We looked for a crystal among 11 crystals of space group R3 whose Debye temperature is 849.58 K, with a tolerance of 10.00 K. Each candidate was calculated in turn with PBE in VASP. The known mean atomic mass values of the candidates are these:

| candidate | mean atomic mass (u) |
|---|---|
| Mg2TiGeO6 | 26.5 |
| Mg2HfGeO6 | 39.6 |
| Mg2ZrGeO6 | 30.8 |
| Fe2SnPbO6 | 53.4 |
| Sc2AlBiO6 | 42.2 |
| TaNbAg2O6 | 58.6 |
| Al3GaO6 | 24.7 |
| ZnCdSn2O6 | 51.1 |
| Ag6MoSiO8 | 56.2 |
| ScGaBi2O6 | 62.9 |
| Na2NbSbO6 | 35.7 |

Earlier results for crystals of space group R3 show that those with a higher mean atomic mass mostly have a lower Debye temperature. We used this to guide which candidate to try.

We started with Sc2AlBiO6, which gives 485.16 K.

The result is too low. Al3GaO6, with a mean atomic mass of 24.7 u, is a candidate with a lower mean atomic mass, and it gives 843.89 K.

This matches 849.58 K within the tolerance, so the search is over.